The question was at which biaxial strain in the (001) plane the density of LiZnP (half-Heusler) comes to 3.53 g/cm³, within 0.01 g/cm³. We answered it with PBE calculations in SIESTA 5.4.2. No setting other than -2, -1, 0, +1 and +2 % is accessible to the calculations.

We started at 0 % and obtained 3.58 g/cm³.

So far the result is too high. It is known that stretching a crystal usually lowers its density. The search therefore moves to +1 %. There the value is 3.53 g/cm³.

This lies within the tolerance of the target value. No further runs are needed.